With HSEsol in VASP 6.6.1, the band gap of 10 crystals of space group P2_1/c is calculated in turn to find one within 0.100 eV of 1.334 eV. The crystal structures come from an earlier relaxation with r2SCAN. Each candidate comes with a known mean atomic mass, listed below.

```
candidate  mean atomic mass (u)
CoAs2                      69.6
NaSb                       72.4
VTeO4                      40.4
HfGeO4                     52.5
ZrGeO4                     38.0
LaCuTeS                    90.5
TiGeO4                     30.7
BaSnS2                     80.0
GeSnO4                     42.6
K2TeCl6                    46.5
```

Among crystals of space group P2_1/c, a higher mean atomic mass mostly goes with lower values of band gap, according to earlier results. The search uses this.

For ZrGeO4, the first candidate, the band gap is 4.217 eV. This is above the target. A candidate with a higher mean atomic mass should help, and LaCuTeS has one, at 90.5 u. Its result is 1.026 eV. A straight line through the last two results puts the target at a mean atomic mass of about 85.4 u. Of the crystals left, BaSnS2 comes nearest (80.0 u), and it gives 2.313 eV. Of all three runs, the one closest to the goal was that of LaCuTeS, at 1.026 eV. By the results so far and the guiding rule, the crystal sought should have a mean atomic mass between 80.0 u and 90.5 u, yet no candidate still untried lies there, and the search ends.